### Searching crystals of three elements for a chosen maximum zone-centre phonon frequency without LO shift

We have 10 crystals of three elements and want one with a maximum zone-centre phonon frequency without LO shift of 305 cm⁻¹, give or take 20 cm⁻¹. Each candidate gets its own PET-OMat-S calculation in UPET. Each candidate's mean nearest-neighbour distance comes from earlier calculations and appears in the table below.

```
candidate,structure,mean nearest-neighbour distance (Å)
Ni2AsI,R3m,2.33
NbMoSi4,Cmmm,2.66
AlMoN2,P-3m1,2.07
YAl2N3,P3m1,1.96
HfGaAu,half-Heusler,2.71
Mn3FeCo12,P4/mmm,2.43
CoAsP,P2_1,2.27
ThPt2Ge2,P4/nmm,2.66
CrFeGe,P6_3/mmc,2.47
Na4HgSb2,R-3m,3.00
```

In earlier results for crystals of three elements, candidates whose mean nearest-neighbour distance is larger mostly have a maximum zone-centre phonon frequency without LO shift that is lower. This guides which one the search tries.

First up is CoAsP, yielding 408 cm⁻¹. To bring the value down, we try Mn3FeCo12, with a mean nearest-neighbour distance of 2.43 Å, which is larger. It returns 292 cm⁻¹. This is the crystal the search is after, found after two runs.